## Finding the strain along [0001] under uniaxial stress that gives Mo2SeS3 (P3m1) the band gap we want

You wanted to know at which strain along [0001] under uniaxial stress Mo2SeS3 (P3m1) has a band gap of 0.56 eV, to within 0.01 eV. I ran vdW-DF-cx in SIESTA at several settings to find out. For the setting itself, the options are limited to -3, -2, -1 and 0 %.

Starting at 0 %, the calculation gave 0.74 eV.

After the first result came back too high at an end of the range, the search could only go one way. −1 % was next in line and returned 0.69 eV.

A straight line through the last two runs reaches the target at about −3.6 %. The nearest setting available is −3 %, which gave 0.56 eV.

Since that falls inside the tolerance, no further runs were needed. In total it took three runs.